At which biaxial strain in the (0001) plane does the mean nearest-neighbour distance of SiC (R3m) reach 1.8829 Å, within 0.0010 Å? We answer this with PET-OMat-S calculations in UPET. The available runs cover -1, -0.5, 0, +0.5 and +1 % and no other settings.

A first run at +1 % returns 1.9010 Å. Because stretching a crystal usually moves its atoms apart, a result that is too high points to 0 % as the next setting. That run gives 1.8945 Å. We keep the direction and extend the step to -1 %. The result is 1.8801 Å. The next run goes to -0.5 %, inside the interval from -1 % to 0 % that contains the target. It returns 1.8873 Å. The search ends without a match. -1 % and -0.5 % are adjacent settings whose results enclose the target of 1.8829 Å, but neither lies within the tolerance. The best result comes from -1 %, which gives 1.8801 Å. Interpolating linearly, the target corresponds to about -0.81 %.